# Picking a crystal by its volume per atom among crystals of space group Pnma

The goal: among 9 crystals of space group Pnma, find a volume per atom of 39.13 Å³. Within 0.60 Å³ is fine. The volume per atom comes from MACE-MPA-0, run in MACE 0.3.16, candidate by candidate.

Here's the mean atomic mass of each candidate. That part is known already.

| candidate | mean atomic mass (u) |
|---|---|
| Ba2CdTe3 | 128.3 |
| CdSeO3 | 47.9 |
| SnSO5 | 33.0 |
| TiB | 29.3 |
| FeAs | 65.4 |
| SnS | 75.4 |
| Ag3PO4 | 52.3 |
| PdSn | 112.6 |
| LiMnPO4 | 22.4 |

Earlier results on crystals of space group Pnma tell us something. Mean atomic masses and volumes per atom mostly rise together there. A higher mean atomic mass points to a larger volume per atom. That guides the search.

1. Let's begin with PdSn. We get 19.94 Å³.
2. That's below the target. We go for a higher mean atomic mass: Ba2CdTe3, with 128.3 u. Result: 38.84 Å³.

Good. This is the crystal we wanted.